# Setting the change in volume per atom of ZrTiS4 (P-4m2) through adjustment of the pressure

This section determines, by PET-OMat-S calculations in UPET, the pressure that brings the change in volume per atom of ZrTiS4 (P-4m2) to -6.01 % with a tolerance of 0.30 %. Calculations can be run only at the following settings: 2, 4, 6 and 8 GPa.

At 4 GPa, the starting point, the result is -4.44 %. Too high so far. A second run, needed to establish the direction, is made at 2 GPa and returns -2.42 %. Fitting a straight line to the last two results puts the target at roughly 5.6 GPa. The closest setting that can be used is 6 GPa, and it gives -6.07 %. The result is within tolerance, which concludes the search.